The question is at which strain along [100] under uniaxial stress the volume per atom of CdCu2SnTe4 (I-42m) reaches 31.33 Å³, within 0.01 Å³. I answered it with MACE-MPA-0 calculations in MACE 0.3.16. Runs are limited to -1.5, 0, +1.5 and +3 %, and no other settings are available.

Starting at 0 %, the result is 31.24 Å³. The current value is too low, and stretching a crystal usually gives it more volume. That makes +1.5 % the sensible next step. It gave 31.33 Å³. That sits within the tolerance of the target, so no further runs are needed. Total: two runs.